# Setting the formation energy of Ta2PtWSi4 (Pm) by adjustment of the share of Si replaced by Ge

We seek the share of Si replaced by Ge at which Ta2PtWSi4 (Pm) attains a formation energy of 0.0641 eV/atom, within 0.0100 eV/atom, using PBE calculations in GPAW 26.7.0. Calculations are, however, available only at 0, 25, 50, 75 and 100 %, so the answer must be drawn from these settings alone.

Starting at 75 %, one obtains −0.0054 eV/atom. This is too low, and a single run does not show in which direction to proceed, so a second run is made at 100 %. It gives 0.0589 eV/atom. This agrees with the target of 0.0641 eV/atom to within the tolerance, and the search ends after two runs.